Among 12 crystals of three elements, one with a density of 4.63 g/cm³, within 0.30 g/cm³, is sought. Each candidate gets a separate PBEsol calculation in VASP 6.6.1. The mean atomic mass is already known for every candidate:

| candidate | structure | mean atomic mass (u) |
|---|---|---|
| Pd3Bi2Se2 | R-3m | 127.88 |
| Al2GaBi3 | P3m1 | 125.10 |
| KCuH3 | cubic perovskite | 21.13 |
| Rb4HfSe4 | P-43m | 92.92 |
| MgNi4S6 | R-3 | 41.04 |
| TiMoC2 | Pmm2 | 41.96 |
| VFeNi6 | Fm-3m | 57.37 |
| AlSiP | R3m | 28.68 |
| MgAl2C2 | P-3m1 | 20.46 |
| ZrHf3O8 | P-42m | 62.89 |
| Ca3PbTe4 | Pm-3m | 104.73 |
| Al7As6P | R3m | 47.81 |

For crystals of three elements, earlier results show mean atomic mass and density mostly rising together. A higher mean atomic mass therefore points to a higher density.

Candidate one is AlSiP, at 2.33 g/cm³. Too low, so the search moves to a higher mean atomic mass and takes ZrHf3O8 (62.89 u), which yields 9.61 g/cm³. Linear estimate: a mean atomic mass of about 39.49 u. Nearest remaining candidate: MgNi4S6, at 41.04 u, giving 4.80 g/cm³. The target is met by MgNi4S6, at 4.80 g/cm³, after three runs.